To find the pressure at which HC4NCl (P-1) attains a lattice parameter a of 5.5061 Å, within 0.0200 Å, we performed a series of HSE06+D3 calculations with VASP 6.6.1. Since runs are possible only at 0, 2, 4 and 6 GPa, the answer is restricted to these values.

Starting at 0 GPa, we obtain 5.8451 Å. It is known that pressure usually shortens the lattice parameters. As the current result was too high, this pointed to 2 GPa as the next setting, and the run there gave 5.6249 Å. A straight line through the last two results reaches the target at about 3.1 GPa. The nearest available setting is 4 GPa, which gives 5.4947 Å. The result is thus within the tolerance, and the search concluded after three runs in total.